For Pt3Se4S2 (single layer), we look for the share of Se replaced by Te that brings the formation energy to −0.3959 eV/atom, within 0.0010 eV/atom. Each setting is calculated with PET-MAD-S 1.6, using UPET. The calculations are limited to 0, 25, 50, 75 and 100 %, and no other settings are possible.

At 25 % the result is −0.4209 eV/atom. The value is below the target. With a single point the direction is not yet known, so we try 50 % next and get −0.4105 eV/atom. A linear estimate through the two latest runs points to about 85 %. Taking the nearest setting, 75 %, we obtain −0.3981 eV/atom. The last step went the right way but not far enough, so the next run is at 100 %, further on. It gives −0.3932 eV/atom. Settings 75 % and 100 % are neighbours, and their results bracket −0.3959 eV/atom. Neither is close enough. The nearest result comes from 75 % (−0.3981 eV/atom). Linear interpolation puts the target near 86 %.